### Finding the strain along [110] under uniaxial stress at which CaF2 (fluorite) reaches a target volume per atom

Here the strain along [110] under uniaxial stress is varied until the volume per atom of CaF2 (fluorite) comes to 13.22 Å³, allowing 0.01 Å³ either way. Each run is a PBEsol calculation in the unnamed code. Only the following settings can be run: -2, -1, 0, +1 and +2 %.

The first run, at 0 %, gives 13.27 Å³. The value so far is too high. Since stretching a crystal usually gives it more volume, the next setting to try is −1 %, which gives 13.22 Å³. That is within tolerance of the target, so the search stops here.